Finding the pressure that gives W4Si3Ge5 (Imm2) a chosen volume per atom

Target: a volume per atom of 14.1 Å³ for W4Si3Ge5 (Imm2), within 0.1 Å³, reached by adjusting the pressure. Method: r2SCAN, in the unnamed plane-wave code. Calculations are available only at the following settings: 0, 5, 10 and 15 GPa.

Run 1 is made at 0 GPa. It gives 14.4 Å³. Because pressure lowers the volume per atom, a result that is too high tells us which side to search next. The protocol takes 5 GPa and obtains 14.1 Å³. The result lies close enough to the target of 14.1 Å³, and the search stops after two runs.